## Finding a crystal with a set longitudinal speed of sound among crystals of four elements

Goal: find, among 13 crystals of four elements, a crystal whose longitudinal speed of sound is 3.8 km/s give or take 0.2 km/s. Method: MACE-MPA-0+D3(BJ), code: MACE, one crystal per run. The following table collects the mean nearest-neighbour distance of the candidates from earlier calculations.

| candidate | structure | mean nearest-neighbour distance (Å) |
|---|---|---|
| ZrTi5N4O6 | Cm | 1.9635 |
| Ti4Co4Sb3As | P-43m | 2.4773 |
| LuYTa2O8 | P2 | 1.9793 |
| Zn3Cd2Se2S3 | R3m | 2.4085 |
| Mg3Zn2CdO6 | Cm | 1.9892 |
| Ga4CdSb4S | R3m | 2.5774 |
| LuScTa2O8 | P2 | 1.9665 |
| ScAlGa2N4 | P-42m | 1.9394 |
| Hg2GeSnP4 | I-4 | 2.4099 |
| La4Pt4BiSb3 | P-43m | 2.9143 |
| Sc2InCu3O6 | C2/m | 1.9148 |
| La2ZnSiO6 | P4/mmm | 1.9950 |
| SiGeSn2O8 | Cmm2 | 1.8782 |

A useful guide for crystals of four elements: in earlier results, a larger mean nearest-neighbour distance mostly came with a lower longitudinal speed of sound. We choose candidates with this in mind.

We begin with Ti4Co4Sb3As and obtain 6.3 km/s. Above target, so we go to La4Pt4BiSb3, whose mean nearest-neighbour distance is larger at 2.9143 Å. Result: 3.7 km/s. This is within the tolerance, so the search ends with this crystal after two runs.